Search over pressure for a target density in ZrTiGe2 (Pmmn)

At which pressure does the density of ZrTiGe2 (Pmmn) come to 6.94 g/cm³, to within 0.03 g/cm³? Calculations with PBEsol in Quantum ESPRESSO are used to answer this. Calculations are available only at the following settings: 0, 3, 6 and 9 GPa.

A first calculation at 9 GPa returns 7.33 g/cm³.

So far the result is too high. It is known that pressure raises the density. The search therefore moves to 3 GPa, which yields 7.03 g/cm³.

Linear estimation from the two latest results suggests a setting of about 1.2 GPa. The nearest one available, 0 GPa, returns 6.87 g/cm³.

The target of 6.94 g/cm³ is not reached within the tolerance at any available setting. It falls between the values obtained at 0 GPa and 3 GPa, which are neighbours in the list of settings. The setting 0 GPa gives the nearest value, 6.87 g/cm³, and linear interpolation suggests about 1.3 GPa for the target.